The aim is to find, among 9 crystals that contain nickel, one with a volume per atom of 21.170 Å³, within 0.400 Å³. We calculate the volume per atom for one candidate at a time with r2SCAN in GPAW 26.7.0. The table below gives the known mean atomic mass of each candidate.

\begin{tabular}{lr}
\hline
candidate & mean atomic mass (u) \\
\hline
CoNiPdSi6 (P3m1) & 44 \\
TiAlNiRu (P4mm) & 59 \\
TiNi2Au (Heusler) & 91 \\
CoNi3Si8 (P4/mmm) & 38 \\
CoNi3SiGe (P3m1) & 56 \\
YNiSb (half-Heusler) & 90 \\
ZrNiSn (half-Heusler) & 90 \\
Co7Ni (Pmm2) & 59 \\
LuNiBi (half-Heusler) & 148 \\
\hline
\end{tabular}

The choice is guided by earlier results for crystals that contain nickel, where the volume per atom is mostly larger when the mean atomic mass is higher.

The first candidate is CoNi3Si8, with a volume per atom of 12.860 Å³. The result is below the target, so the next candidate should have a higher mean atomic mass. TiNi2Au, with 91 u, comes out at 13.389 Å³. That is too low, so next comes a crystal with a higher mean atomic mass: LuNiBi, at 148 u. It gives 21.360 Å³. So this is the crystal we were looking for.